## A search over pressure for a given density in Ta (bcc)

At what pressure does the density of Ta (bcc) come to 17.3 g/cm³, within 0.1 g/cm³? Calculations with PBE in Quantum ESPRESSO 7.5 will settle this. It is worth stating the constraint explicitly: the only settings available for runs are 0, 5, 10 and 20 GPa.

Starting at 5 GPa, we find 16.9 g/cm³. The value so far is too low. Since pressure raises the density, the next setting should lie on the side this indicates, and so we take 10 GPa, which gives 17.3 g/cm³. This is within the tolerance, and the search is complete after two runs.